Using VASP with PBEsol, formation energy is calculated candidate by candidate to find which of 15 crystals that contain titanium reaches -0.5105 eV/atom within 0.1000 eV/atom.

Earlier calculations give the mean nearest-neighbour distance of each candidate, as listed below.

```
candidate          structure  mean nearest-neighbour distance (Å)
MgTiSe3                  R-3                               2.5588
Hf3TiN4                P-6m2                               2.2080
Ti2SnPbO6             P4/mmm                               2.1144
TiTa3Co8               P-4m2                               2.4641
TiNb4Ru5              P4/mmm                               2.6924
Ti3TaCN3               P-6m2                               2.0468
Ti2TaNbSi4              Pmm2                               2.5847
TiWSi4                  Cmmm                               2.6118
TiW3                    Cmmm                               2.7196
BaTi2SnO6               Imm2                               1.9879
Ti2VCN2                 I4mm                               2.0612
Hf3TiO8                 Pmmm                               2.1247
Ti2TaAl8W               Imm2                               2.6779
TiBiO3      cubic perovskite                               2.1235
Mg2TiMnO6             P4/mmm                               1.9884
```

Among crystals that contain titanium, a larger mean nearest-neighbour distance has mostly gone with a higher formation energy in earlier results. The choice of candidates follows this trend. First in line is TiNb4Ru5, with a formation energy of -0.2978 eV/atom. A smaller mean nearest-neighbour distance is needed, and TiWSi4 (2.6118 Å) is calculated next, returning -0.4983 eV/atom. Matching the target of -0.5105 eV/atom, this crystal is the one sought, found after two runs.